To find the share of Sc replaced by Al at which Sc5GaN6 (C2/m) attains a formation energy of -1.1971 eV/atom, within 0.0200 eV/atom, we performed a series of PBEsol calculations with VASP. Since runs are possible only at 0, 20, 60, 80 and 100 %, the answer is restricted to these values.

We began at 60 %, where the calculation yields -1.3293 eV/atom. This value is too low, and since a single run does not show in which direction to proceed, a second calculation was performed at 0 %, giving -1.7421 eV/atom.

Drawing a straight line through the last two points suggests that the target is reached at roughly 79 %. At the nearest available setting, 80 %, the calculation yields -1.2530 eV/atom. The direction of the last step was correct, but its size was insufficient. A run further along, at 100 %, gives -1.1967 eV/atom. The result is thus within the tolerance, and the search concluded after four runs in total.